The candidates are 10 crystals of space group I4/mmm. The goal is a formation energy of -0.8315 eV/atom, within 0.1000 eV/atom. We calculate the formation energy of one candidate after another, with r2SCAN in VASP.

Earlier calculations give the mean nearest-neighbour distance of each candidate. The table lists them.

| candidate | mean nearest-neighbour distance (Å) |
|---|---|
| NaAgSe | 2.60 |
| ZnSn4Te5 | 2.98 |
| Hf3Nb2Se10 | 2.79 |
| Ba2PdPbO4 | 2.29 |
| Ba3PdO4 | 2.31 |
| Ca2ZrO4 | 2.09 |
| SrLi2Ta2O7 | 2.03 |
| Sr3Ru2O7 | 2.12 |
| Sr4As2O | 2.74 |
| HgSn2Te2Se | 2.83 |

We choose by mean nearest-neighbour distance. For crystals of space group I4/mmm, a larger mean nearest-neighbour distance has mostly gone with a higher formation energy. The first candidate is Ba3PdO4. Its formation energy comes out as -2.3048 eV/atom. Below the target. The next candidate, Sr4As2O, has a larger mean nearest-neighbour distance of 2.74 Å. It gives -1.8655 eV/atom. The value is too low. A larger mean nearest-neighbour distance should help, so we try ZnSn4Te5 (2.98 Å). It gives -0.2283 eV/atom. Draw a straight line through the last two results. It meets the target at a mean nearest-neighbour distance of about 2.89 Å. So we try HgSn2Te2Se, whose mean nearest-neighbour distance is 2.83 Å. It gives -0.2086 eV/atom. The rule of thumb did not hold for HgSn2Te2Se. Its result moved away from the target. The mean nearest-neighbour distance is not all that counts. The search goes on. We are above the target. We therefore move to a smaller mean nearest-neighbour distance. The candidate Hf3Nb2Se10 has 2.79 Å and gives -0.8162 eV/atom. The result meets -0.8315 eV/atom. This is the crystal we sought, found after five runs.